# Matching a specified electron affinity among single layers that contain sulfur

This search determines which of 10 single layers that contain sulfur reaches an electron affinity of 3.15 eV within 0.07 eV. The electron affinity is obtained with PBE0@PBE in GPAW, for one candidate per run. Structural relaxation was performed separately, with PBE+D3(BJ). The band gap of each candidate, known from earlier calculations, is listed below.

| candidate | band gap (eV) |
|---|---|
| HfS2 | 2.797 |
| Sn3Se2S4 | 2.360 |
| GeSnS4 | 2.464 |
| HfPtS4 | 2.142 |
| Hf2SnSe3S3 | 1.913 |
| NbS2Cl2 | 3.276 |
| TaIrS4 | 1.972 |
| ZrHf3S8 | 2.778 |
| ZrHf2Se4S2 | 2.037 |
| WS2 | 3.111 |

Selection rule, valid for single layers that contain sulfur: a larger band gap mostly indicates a smaller electron affinity, according to earlier results.

Run 1, Hf2SnSe3S3: 4.84 eV.

Since the value exceeds the target, the search moves to a larger band gap. WS2, at 3.111 eV, gives 3.16 eV.

This is the crystal that was looked for. No further candidates are examined.